We search among 11 crystals of space group R-3m that contain sulfur for a crystal with an elastic constant C11 of 84.3 GPa, within 2.0 GPa. We calculate the elastic constant C11 for one candidate at a time with PET-OMAD-S in UPET 0.3.1.

For each candidate, the volume per atom is known from earlier calculations, as the following table shows.

```
candidate   volume per atom (Å³)
NaScS2                      19.7
CsBiS2                      29.6
ZrSn3S8                     23.0
Cd4TeS3                     21.4
KBiS2                       26.6
SrCa4S5                     23.2
NaBiS2                      23.5
Ge4SeS3                     19.6
NaPt2S3                     20.2
BaPb3Se2S2                  28.7
RbBiS2                      28.0
```

The choice of candidates follows a trend seen in earlier results for crystals of space group R-3m that contain sulfur. In these, a larger volume per atom usually comes with a lower elastic constant C11.

1. We start with NaPt2S3 and obtain an elastic constant C11 of 92.8 GPa.
2. This is too high, so we turn to a crystal with a larger volume per atom: ZrSn3S8, with a volume per atom of 23.0 Å³, gives 84.6 GPa.

The value matches the target of 84.3 GPa within the tolerance, so this crystal ends the search after two runs.